### Locating the number of layers at which SnS2 (P6_3mc) attains a prescribed minimum direct gap

This section follows a search for the number of layers that gives SnS2 (P6_3mc) a minimum direct gap of 1.645 eV, within 0.020 eV, the minimum direct gap being calculated with TPSS in VASP 6.6.1. The geometries on which these values rest were obtained earlier by relaxation with PBE+D3(BJ). Runs are possible at no settings other than 1, 2, 3 and 4 layers, so the question can be answered only to within the spacing of this set.

The first run, at 1 layer, gives 1.943 eV. The search began at an end of the available settings, where the result proved too high. With every remaining option on the opposite side, the natural next step was 3 layers, and it produced 1.684 eV. The last step went the right way but not far enough, so the next run goes further, to 4 layers. It gives 1.635 eV. At 4 layers the value of 1.635 eV is close enough to 1.645 eV, and the search is complete after three runs.